Pressure as a means to set the mean nearest-neighbour distance of MnB2 (P6/mmm)

The target is a mean nearest-neighbour distance of 1.8702 Å ± 0.0020 Å for MnB2 (P6/mmm). The required pressure is found from PET-OMat-S runs in UPET. Calculations are available only at 0, 5, 10, 15 and 20 GPa.

The run at 0 GPa returns 1.9053 Å. The value is too high. Since pressure usually brings the atoms closer together, the next setting is 10 GPa, which gives 1.8801 Å. A straight line through the last two runs reaches the target at about 13.9 GPa. The nearest available setting, 15 GPa, gives 1.8696 Å. This is within tolerance of the target, and no further runs are needed.

All runs described above are listed below in the order performed.

```
pressure (GPa)  mean nearest-neighbour distance (Å)
0                                            1.9053
10                                           1.8801
15                                           1.8696
```